Using SevenNet with SevenNet-0, we search for the share of N replaced by C that brings the lattice parameter c of ZrHfN2 (P-6m2) to 5.4948 Å within 0.0004 Å. Calculations are available only at 0, 5.56, 12.5 and 25 %.

At 25 %, the result is 5.5000 Å. The opening run at an extreme setting came out too high, which leaves settings on one side only. At 5.56 %, the value is 5.4948 Å. The result lies within tolerance, so the search stops after two runs.